**Finding a crystal with a given Young's modulus among crystals that contain strontium**

The task is to find which of 10 crystals that contain strontium has a Young's modulus of 22 GPa, within 4 GPa. For this, the Young's modulus of one candidate after another is calculated with PBEsol, using the unnamed code. The formation energy of each candidate is known from earlier calculations and is listed in the following table.

```
candidate	formation energy (eV/atom)
SrCaO2 (P4/mmm)	-2.88
Sr6SiGeO2 (P4/mmm)	-1.42
SrZnCuGe2 (I-4m2)	-0.42
SrZn2O3 (Immm)	-1.89
BaSrAsCl (P4/mmm)	-1.68
SrEu (Cmmm)	0.03
SrPb3O4 (Pm-3m)	-1.45
Ba2Na3SrP3 (Amm2)	-0.81
BaSrTiNbO6 (F-43m)	-3.11
SrCaH4 (Pmn2_1)	-0.60
```

The choice of candidates can be guided by earlier results for crystals that contain strontium. In those, the Young's modulus was mostly lower when the formation energy was higher.

The search is started with Sr6SiGeO2. Its Young's modulus comes out as 97 GPa.

The value is too high. The next candidate is therefore SrZnCuGe2, whose formation energy of −0.42 eV/atom is higher, and 113 GPa is found for it.

With SrZnCuGe2, the search has moved away from the target, contrary to the rule of thumb. Formation energy is thus only a rough guide, and further candidates are tried. A higher formation energy should bring the value down, so SrEu is chosen, with 0.03 eV/atom. Its result is 21 GPa.

The crystal that was sought has thus been found.